Finding a target Fermi velocity among crystals of space group Imma

Out of 8 crystals of space group Imma, we want one whose Fermi velocity comes to 13.22 ×10⁵ m/s, with a tolerance of 0.30 ×10⁵ m/s. The Fermi velocity is computed with r2SCAN in VASP, one candidate after another. From earlier calculations we already know the volume per atom of every candidate. The values are collected here:

| candidate | volume per atom (Å³) |
|---|---|
| InCu | 17.696 |
| RuW | 15.133 |
| Sn | 27.582 |
| VRu | 13.355 |
| TaRu | 15.944 |
| WMo | 15.828 |
| TiRu | 14.633 |
| MnRu | 13.754 |

Among crystals of space group Imma, a larger volume per atom mostly goes with a higher Fermi velocity, according to earlier results. That helps us decide which candidate to try.

The first candidate is RuW, and its Fermi velocity comes out as 3.42 ×10⁵ m/s. The value is below the target, so we go to a larger volume per atom. Sn, with 27.582 Å³, gives 13.20 ×10⁵ m/s. That matches the target within the tolerance, and the search ends with this crystal.